**Tuning the Poisson's ratio of CdTe (zinc blende) by share of Te replaced by Se**

Which share of Te replaced by Se gives CdTe (zinc blende) a Poisson's ratio of 0.3385, within 0.0009? Runs with PBE in VASP are used to find it. Runs are available only at 0, 25, 50, 75 and 100 %.

The search starts at 75 %. The result is 0.3471. The value is above the target. The direction is not yet known. A second run at 25 % gives 0.3382. No further runs are needed. The tolerance is met. Interpolation between the runs puts an exact 0.3385 at about 26.7 %.